Target: a density of 5.8 g/cm³, within 0.2 g/cm³. Candidates: 10 crystals of space group I4/mmm that contain silicon. Method: PBE in CP2K, one candidate per run. For each candidate, the mean atomic mass is known in advance. The table lists it.

```
candidate  mean atomic mass (u)
CaPd2Si2                  61.82
YRh2Si2                   70.18
LaPt2Si2                 117.05
HfNi2Si2                  70.41
Si2Sn                     58.29
Co3NiSi8                  38.35
Pt2Si                    139.41
LaScSi                    70.65
Si                        28.09
ZrCo2Si2                  53.05
```

The choice of the next candidate follows a trend from earlier results for crystals of space group I4/mmm that contain silicon: where the mean atomic mass is higher, the density is mostly higher as well.

Run 1: Si, with a density of 2.2 g/cm³. The result falls short of the target. Next comes CaPd2Si2, whose mean atomic mass is higher at 61.82 u. Result: 5.8 g/cm³. The search ends with this crystal.